To find the crystal among 11 crystals that contain hafnium whose density is 9.2 g/cm³, within 0.2 g/cm³, the candidates were calculated one by one with MACE at the MACE-MPA-0 level. The table below lists the known mean atomic mass of all the candidates.

| candidate | structure | mean atomic mass (u) |
|---|---|---|
| Hf3TiO8 | Pmm2 | 59.3 |
| ZrHf3C2N2 | Pm | 84.8 |
| ScHfTaO6 | P4_2nm | 55.6 |
| HfTi2MoO8 | P422 | 41.5 |
| ZrHf3Se8 | P-4m2 | 104.9 |
| CaMg4Hf | P-6m2 | 52.6 |
| Hf4Ni4Si3Ge | P-43m | 92.1 |
| BaHfTi2O6 | R32 | 50.8 |
| Sc2Hf3C4N | R3m | 68.7 |
| SrHfFe2O6 | R3 | 47.4 |
| Hf3W2N5 | R-3m | 97.3 |

Previous results for crystals that contain hafnium reveal a tendency for a higher mean atomic mass to accompany a higher density, and the candidates were chosen with this in mind.

The search begins with CaMg4Hf, for which the calculation gives 3.5 g/cm³.

The result is too low, which points to a higher mean atomic mass. The next candidate is therefore Hf3W2N5, with a mean atomic mass of 97.3 u, and it gives 14.5 g/cm³.

Drawing a straight line through the last two results, the target would be reached at a mean atomic mass of about 75.8 u, so the nearest remaining candidate, Sc2Hf3C4N (68.7 u), was calculated next and gives 9.1 g/cm³.

This meets the target of 9.2 g/cm³ within the tolerance, so the search ends with this crystal after three runs.